Among 12 crystals of space group Cc that contain sulfur, we looked for a crystal with a band gap of 4.4 eV, within 0.1 eV. Each candidate was calculated separately with GLLB-SC in GPAW. Structural relaxation had been carried out earlier with PBEsol, and the relaxed structures were used as given. The known mean atomic mass of each candidate is given below.

| candidate | mean atomic mass (u) |
|---|---|
| GeSeS | 61.22 |
| Cu2GeS3 | 49.32 |
| BaSeS | 82.79 |
| MgSiS3 | 29.71 |
| Na2In2GeS6 | 49.15 |
| Al2S3 | 30.03 |
| In2S3 | 65.16 |
| ZnSiS3 | 37.93 |
| Cd4SiS6 | 60.92 |
| Be3Te2S | 52.38 |
| Sr2SeSO2 | 53.04 |
| GaCuSeS | 61.08 |

For crystals of space group Cc that contain sulfur, earlier results had shown that the mean atomic mass and the band gap mostly moved in opposite directions, with a higher mean atomic mass giving a smaller band gap. We relied on this when choosing.

The calculation for the first candidate, Cu2GeS3, gave 0.9 eV.

The result was below the target, and we moved to a lower mean atomic mass with MgSiS3 (29.71 u), which gave 4.9 eV.

From the last two results, a linear estimate pointed to a mean atomic mass of about 32.16 u. Among the remaining candidates, Al2S3 was closest, with 30.03 u, and its result was 5.1 eV.

Al2S3 did not follow the rule of thumb, and its result ended further from the target. The mean atomic mass therefore did not fully decide the outcome, and we carried on. Since the value was too high, the next candidate had a higher mean atomic mass. This was ZnSiS3, with a mean atomic mass of 37.93 u, and it gave 4.4 eV.

With this result close enough to 4.4 eV, the search among the crystals was complete.